Searching crystals that contain carbon for a target shear modulus

The target is a shear modulus of 28 GPa, within 4 GPa. There are 11 crystals that contain carbon to choose from. Candidates are calculated one by one, using PET-OMat-S in UPET 0.3.1. The table below shows the formation energy for each candidate. These values come from earlier calculations.

\begin{tabular}{lr}
\hline
candidate & formation energy (eV/atom) \\
\hline
Mg2Mn6CN (P4/mmm) & -0.1335 \\
TaVC2 (I4\_1/amd) & -0.5192 \\
WMoSiC (Pmm2) & -0.0021 \\
HfNb2CN2 (Imm2) & -1.1080 \\
Si3Ge5Pb3C (P3m1) & 0.4346 \\
Hf2WMo2C5 (R-3m) & -0.3280 \\
ZnNi3C (Pm-3m) & -0.0864 \\
Zr2BC (P-3m1) & -0.5914 \\
TaVWC2 (R3m) & -0.4118 \\
TaCrC2 (P-6) & 0.1215 \\
SiGe5C4 (Cm) & 0.3688 \\
\hline
\end{tabular}

Earlier results cover crystals that contain carbon. In them, the shear modulus is mostly lower where the formation energy is higher. This helps decide which candidate to try.

The first candidate is TaVC2. Its shear modulus comes out at 180 GPa. That is too high. So the next crystal should have a higher formation energy. The choice is SiGe5C4, with a formation energy of 0.3688 eV/atom. It gives 109 GPa. Too high. The next candidate needs a higher formation energy. That is Si3Ge5Pb3C, at 0.4346 eV/atom. Its result is 27 GPa. The search ends here. This crystal is the one sought.